## Finding the biaxial strain in the (0001) plane that gives Al3CoCu3 (R3m) the wanted volume per atom

We looked for the biaxial strain in the (0001) plane at which the volume per atom of Al3CoCu3 (R3m) comes to 13.07 Å³, give or take 0.03 Å³. All runs were done with PBEsol in VASP. Runs exist for -1.2, 0, +1.2 and +2.4 % and for no other settings.

The first run, at 0 %, gives 12.62 Å³. The value so far is too low. Since stretching a crystal usually gives it more volume, the next setting to try is +2.4 %, which gives 13.06 Å³. This is close enough to the target of 13.07 Å³, and the search ends after two runs.